### Worked problem: a target volume per atom among crystals that contain tantalum

Using PBE in the unnamed code, candidates among 13 crystals that contain tantalum are calculated one by one until one has a volume per atom within 0.4 Å³ of 21.3 Å³. Already available for every candidate is its mean atomic mass:

| candidate | structure | mean atomic mass (u) |
|---|---|---|
| TaMo4 | P4/mmm | 113 |
| Ta2F | P-3m1 | 127 |
| TaSb | zinc blende | 151 |
| TaBiO | P-6m2 | 135 |
| Ta4Ge3 | I-43d | 135 |
| TaHO2 | P-6m2 | 53 |
| HfTa4F | I4/mmm | 154 |
| Li3Ta2O | R-3m | 66 |
| SrTa2O2 | P6/mmm | 96 |
| TaN | NiAs type | 97 |
| Ta2Mo | Immm | 153 |
| Ta2N | P1 | 125 |
| Ti3Ta5 | P4/mmm | 131 |

Earlier results for crystals that contain tantalum show that those with a higher mean atomic mass mostly have a larger volume per atom. This guides the choice of the next candidate.

First comes Ta4Ge3. Its volume per atom is 17.2 Å³. Since the value is too low, the search moves to a higher mean atomic mass. The choice is HfTa4F (154 u), which gives 21.1 Å³. Here the crystal meets the target of 21.3 Å³, and no further candidates need checking.